**Locating the biaxial strain in the (0001) plane that gives IrRu (WC type) a chosen density**

The aim is to find the biaxial strain in the (0001) plane at which the density of IrRu (WC type) reaches 17.90 g/cm³, to within 0.05 g/cm³. Calculations with PBE in GPAW are used for this. Calculations are restricted to -3.6, -2.4, -1.2 and 0 %, with no values in between.

A first run at -3.6 % yields 18.20 g/cm³. Current value: too high. As stretching a crystal usually lowers its density, the search turns to -2.4 %, which returns 17.87 g/cm³. The result is close enough to the target, and no further runs are needed.